We seek the pressure at which SrCaSi (Pnma) has a maximum zone-centre phonon frequency without LO shift of 261.6 cm⁻¹, to within 3.0 cm⁻¹, and we use PBE in the unnamed code to find it. The calculations cover only the settings 0, 2, 4 and 8 GPa.

The search opens with a run at 0 GPa. It yields 232.4 cm⁻¹. An extreme setting starts the search, and its result falls short of the target. This leaves candidates on one side only. Among them, 2 GPa comes next and gives 248.1 cm⁻¹. A straight line through the last two runs reaches the target at about 3.7 GPa. The nearest available setting is 4 GPa, and it gives 261.8 cm⁻¹. This meets the target 261.6 cm⁻¹ within the tolerance and ends the search after three runs.

The table below collects the runs just described and keeps the order in which they were carried out.

```
pressure (GPa)  max. phonon at Γ, no LO shift (cm⁻¹)
0                                              232.4
2                                              248.1
4                                              261.8
```